**Finding the strain along [0001] under uniaxial stress at which KNbO3 (R3m) reaches a target band gap**

At which strain along [0001] under uniaxial stress does the band gap of KNbO3 (R3m) reach 2.41 eV, within 0.01 eV? This section answers the question with PBEsol calculations in PySCF 2.15.1. Before these calculations, all structures were relaxed with PBE. Calculations are available only at -2, -1, 0, +1 and +2 %.

The initial run is made at 0 % and gives 2.34 eV.

The result lies below the target. To find out which way to move, a second run is made at +1 %, giving 2.41 eV. This result, 2.41 eV at +1 %, meets the target of 2.41 eV, so the search ends after two runs.